To determine the thickness of a hydrogen-capped film with (001) faces that gives Ge (diamond) an electron affinity of 3.49 eV (within 0.02 eV), I performed calculations with PBEsol in VASP 6.6.1. Calculations are available only at the following settings: 5.7, 7.1, 8.5 and 10 Å.

At 5.7 Å, the starting point, the result is 3.31 eV.
I began at one end of the range of settings, and the result there was too low. All remaining candidates lie on the opposite side, so the second run uses 7.1 Å. It gives 3.49 eV.
This lies within the tolerance of the target, so I end the search here, after two runs.